## The biaxial strain in the (0001) plane at which NiPtTe2 (R3m) reaches a chosen strain normal to the plane

For NiPtTe2 (R3m), the strain normal to the plane is to be brought to 1.96 %, within 0.20 %, by choosing the biaxial strain in the (0001) plane. Calculations with PBEsol in GPAW at different settings settle the question. Calculations are available only at -1.6, -0.8, +0.8 and +1.6 %, so the answer has to be chosen from among these settings.

We begin at +1.6 % and obtain −1.99 %. As the value we have is too low, we use the fact that a crystal that is stretched in a plane usually gets thinner across it to decide where to go next. This points to +0.8 %, for which the calculation gives −1.02 %. A linear estimate based on the last two runs gives about −1.66 %. The nearest possible setting, −1.6 %, yields 2.06 %. With this result inside the tolerance, the search is finished.

Taken together, the runs described so far are these, listed in the order in which they were performed:

| strain (%) | normal strain (%) |
|---|---|
| 1.6 | −1.99 |
| 0.8 | −1.02 |
| −1.6 | 2.06 |